Finding the pressure that gives Nb (bcc) a chosen volume per atom

For Nb (bcc) we are looking for the pressure that gives a volume per atom of 17.4 Å³, with a tolerance of 0.1 Å³. The calculations use PBEsol in VASP. Keep in mind that runs are possible only at 0, 4, 8 and 16 GPa, and at no other setting.

First we try 16 GPa. The result is 16.2 Å³.

The result is too low. It helps to recall that pressure lowers the volume per atom. Following that, we try 8 GPa, which gives 16.8 Å³.

Putting a straight line through the last two results puts the target at roughly 0.0 GPa. The closest setting is 0 GPa, and there we get 17.5 Å³.

That is within the tolerance, and the search stops after three runs.